Screening films with (010) faces that contain tin for a target surface energy

For 10 films with (010) faces that contain tin, the surface energy is calculated with PBEsol in VASP, candidate by candidate, until one reaches 0.437 J/m² within 0.020 J/m².

The following table lists the mean nearest-neighbour distance for each candidate, taken from earlier calculations.

```json
[
  {"candidate": "CuAuSn2(010)", "crystal structure": "Pnnm", "film": "10.9 Å", "mean nearest-neighbour distance (Å)": 2.647},
  {"candidate": "TiSnO4(010)", "crystal structure": "Cmmm", "film": "10.0 Å", "mean nearest-neighbour distance (Å)": 1.966},
  {"candidate": "Sn2TeS(010)", "crystal structure": "Cm", "film": "6.4 Å", "mean nearest-neighbour distance (Å)": 2.679},
  {"candidate": "In2AuSn2(010)", "crystal structure": "Fmm2", "film": "9.7 Å", "mean nearest-neighbour distance (Å)": 2.991},
  {"candidate": "Al2CdSnSb4(010)", "crystal structure": "Cm", "film": "6.7 Å", "mean nearest-neighbour distance (Å)": 2.698},
  {"candidate": "BaSn2PbS4(010)", "crystal structure": "C2/m", "film": "6.3 Å", "mean nearest-neighbour distance (Å)": 2.663},
  {"candidate": "Si2GeSnC2(010)", "crystal structure": "Cm", "film": "6.9 Å", "mean nearest-neighbour distance (Å)": 1.968},
  {"candidate": "BaSnS2(010)", "crystal structure": "P2_1/c", "film": "18.0 Å", "mean nearest-neighbour distance (Å)": 2.688},
  {"candidate": "MgSnO2(010)", "crystal structure": "P2_1/m", "film": "7.1 Å", "mean nearest-neighbour distance (Å)": 2.023},
  {"candidate": "SrSnO2(010)", "crystal structure": "P2_1/m", "film": "6.6 Å", "mean nearest-neighbour distance (Å)": 2.134}
]
```

Earlier results for films with (010) faces that contain tin show that those with a larger mean nearest-neighbour distance mostly have a lower surface energy. The search uses this to choose the next candidate.

Calculation of Al2CdSnSb4(010) comes first and gives 0.524 J/m². The result lies above the target. Next is In2AuSn2(010), whose mean nearest-neighbour distance of 2.991 Å is larger, and the calculation gives 0.447 J/m². This crystal is the one that was looked for, and the search ends after two runs.